## Picking one of the crystals that contain tantalum by its density of states near the Fermi level

We look for a density of states near the Fermi level of 0.256 states/eV per atom, within 0.020 states/eV per atom, among 9 crystals that contain tantalum. The density of states near the Fermi level is calculated with rev-vdW-DF2 in CP2K 2026.2, one candidate at a time.

For each candidate we already know the mean atomic mass. The table lists it.

```json
[
  {"candidate": "TiTa (Cmmm)", "mean atomic mass (u)": 114.41},
  {"candidate": "TaWS4 (P-6m2)", "mean atomic mass (u)": 82.17},
  {"candidate": "HfTaC2 (P4/mmm)", "mean atomic mass (u)": 95.87},
  {"candidate": "TaGaSe4 (P2/m)", "mean atomic mass (u)": 94.43},
  {"candidate": "TaPt2 (I4/mmm)", "mean atomic mass (u)": 190.37},
  {"candidate": "TaMo (Cmmm)", "mean atomic mass (u)": 138.45},
  {"candidate": "TaPtSnS6 (P3m1)", "mean atomic mass (u)": 76.34},
  {"candidate": "TaSeS (P6_3mc)", "mean atomic mass (u)": 97.33},
  {"candidate": "Hf3TaN4 (P4/mmm)", "mean atomic mass (u)": 96.56}
]
```

We can lean on earlier results for crystals that contain tantalum. In those, crystals with a higher mean atomic mass mostly had a higher density of states near the Fermi level. The choice follows this trend. First up is TaGaSe4, with a density of states near the Fermi level of 0.281 states/eV per atom. This is too high, so we go to a crystal with a lower mean atomic mass. That is TaWS4, with 82.17 u. Its result is 0.393 states/eV per atom. This is further from the target than before, even though TaWS4 was chosen by the rule of thumb. Clearly the mean atomic mass is not the only thing that matters. We keep going. We are above the target. So we look for a lower mean atomic mass. TaPtSnS6, at 76.34 u, gives 0.242 states/eV per atom. This is the crystal we were looking for.